The aim is to find the pressure that brings the density of CsLaMoO5 (P4/nmm) to 5.382 g/cm³, within 0.050 g/cm³. Each run is a PBEsol calculation in VASP. For reference, the available settings are 0, 3, 6 and 9 GPa, and no others.

The first run, at 0 GPa, gives 5.001 g/cm³. It is known that pressure raises the density. With the current value too low, the next setting to try is 6 GPa, which yields 5.725 g/cm³. The last two points define a straight line that meets the target at about 3.2 GPa. At 3 GPa, the closest available setting, the value is 5.414 g/cm³. That is close enough to the target of 5.382 g/cm³, and the search stops here.